Runs with PBEsol in VASP 6.6.1 were used to locate the biaxial strain in the (0001) plane at which the volume per atom of YAl2InN4 (P3m1) equals 13.85 Å³ to within 0.05 Å³. We can run the calculations at -3, -1.5, 0, +1.5 and +3 % and at no other setting.

Starting at +1.5 %, the result is 13.66 Å³. So far the value is too low. The next setting follows from the fact that stretching a crystal usually gives it more volume, which points to +3 %. Its result is 13.85 Å³. That result is within the tolerance of the target, which ends the search.